Among 10 crystals of space group I-4 that contain arsenic, one with a band gap of 0.76 eV is sought. The tolerance is 0.06 eV. Calculations use r2SCAN in GPAW and cover one candidate per run.

The candidates and their known mean atomic masses are as follows.

| candidate | mean atomic mass (u) |
|---|---|
| AlAsO4 | 28 |
| Mg2SiGeAs4 | 56 |
| AlGa4As5 | 68 |
| Be2GeSnAs4 | 64 |
| Zn2SiSnAs4 | 72 |
| ZnBeSn2As4 | 76 |
| ZnBePb2As4 | 99 |
| CuAg2AsS4 | 60 |
| BeCuSn2As4 | 76 |
| MgHgGePbAs4 | 101 |

Guide for the search: earlier results for crystals of space group I-4 that contain arsenic. In these, the band gap is mostly smaller where the mean atomic mass is higher.

1. Run 1: ZnBePb2As4. Result: 0.00 eV.
2. Too low. The next pick is ZnBeSn2As4, whose mean atomic mass is lower, at 76 u. It gives 0.80 eV.

This crystal matches the target of 0.76 eV. The search is complete after two runs.